Which biaxial strain in the (001) plane brings the band gap of Ge3SnTeSe3 (Pm) to 0.56 eV, within 0.01 eV? rVV10 calculations in VASP give the answer. Settings are limited to 0, +0.8, +1.6 and +2.4 %.

A first run at +0.8 % yields 0.64 eV. Too high. One run gives no direction, so the second is at 0 %, giving 0.56 eV. With this result inside the tolerance, the search is complete.